Screening crystals that contain strontium for band gap

To find which of 15 crystals that contain strontium has a band gap of 1.660 eV within 0.100 eV, candidates are calculated singly with PBEsol+U in SIESTA. The table lists the mean nearest-neighbour distance of each candidate from earlier calculations.

| candidate | mean nearest-neighbour distance (Å) |
|---|---|
| SrHfTiPbO6 (F-43m) | 2.1476 |
| Sr2NiMoO6 (I4/m) | 2.0642 |
| Sr2LuFeO6 (Fm-3m) | 2.0720 |
| Sr2ZrHfO6 (P4/mcc) | 2.1763 |
| SrHfO3 (I4/mcm) | 2.1737 |
| BaSrHfTiO6 (F-43m) | 2.1606 |
| Sr2HfTiO6 (I4/m) | 2.1099 |
| Sr2ZrTiO6 (P4/mcc) | 2.1177 |
| SrTiO3 (cubic perovskite) | 2.1252 |
| Sr2YFeO6 (Fm-3m) | 2.0778 |
| SrCu2O2 (I4_1/amd) | 1.9684 |
| BaSrTi2O6 (P4/mmm) | 2.1429 |
| SrTiAl2O6 (I-42m) | 1.9650 |
| BaSrCu4O4 (I-4m2) | 1.9805 |
| Ba2SrHf3O9 (Cmmm) | 2.2329 |

Earlier data on crystals that contain strontium show that the band gap is mostly larger where the mean nearest-neighbour distance is larger. This holds for crystals that contain strontium and directs the search. For SrHfO3, the first candidate, the band gap comes out as 4.018 eV. The target lies below this value, so SrCu2O2, at a smaller mean nearest-neighbour distance of 1.9684 Å, is calculated next: 2.021 eV. Since the value is above the target, SrTiAl2O6 is chosen for its smaller mean nearest-neighbour distance of 1.9650 Å. Its result is 1.628 eV. The crystal matches the target of 1.660 eV. The search ends after three runs.